At which share of O replaced by N does Si3GeO8 (C2/m) reach a maximum gap near the Fermi level of 2.35 eV, within 0.08 eV? This is determined by calculations with PBEsol in VASP. Calculations are available only at 0, 4.17, 6.25 and 12.5 %.

At 6.25 %, the first calculation yields 2.74 eV.

The value is above the target, and the direction of change is not yet known. A second run at 4.17 % gives 2.78 eV.

Reversing direction, the run at 12.5 % gives 2.33 eV.

The result matches 2.35 eV within the tolerance. The search ends after three runs.

Table of runs, in the order performed:

```
share replaced (%)	max. gap near the Fermi level (eV)
6.25	2.74
4.17	2.78
12.5	2.33
```